We look for the strain along [11-20] under uniaxial stress that brings the density of TaB2 (P6/mmm) to 12.060 g/cm³, within 0.010 g/cm³, using r2SCAN calculations in VASP. Only the settings 0, +1.2, +2.4 and +3.6 % are available for calculation.

At 0 %, the calculation returns 12.264 g/cm³. The value so far is too high. Since stretching a crystal usually lowers its density, the next run moves to +1.2 %, which gives 12.194 g/cm³.

Drawing a straight line through the two latest points puts the target near +3.5 %. At +3.6 %, the nearest setting we can use, the value is 12.054 g/cm³. This result lies close enough to the target of 12.060 g/cm³, and the search ends after three runs.